To find the strain along [001] under uniaxial stress that brings the band gap of GeSn3O4 (Cm) to 1.03 eV (tolerance 0.01 eV), we ran a series of HSE06@PBE calculations in GPAW. Prior to these calculations, all structures were relaxed with rev-vdW-DF2. Within this study, runs can be made at -1, 0, +1 and +2 % and at no other setting.

At 0 %, the initial calculation yields 0.97 eV. To establish a direction after this too-low value, we calculated at -1 %, obtaining 0.92 eV. The linear estimate from the last two runs is about +1.2 %. Choosing the nearest setting, +1 %, gives 0.98 eV. Linear estimation from the last two results places the target near +2.7 %, so we ran +2 %, which yields 1.03 eV. This lies within the tolerance, and the search for 1.03 eV ended after four runs.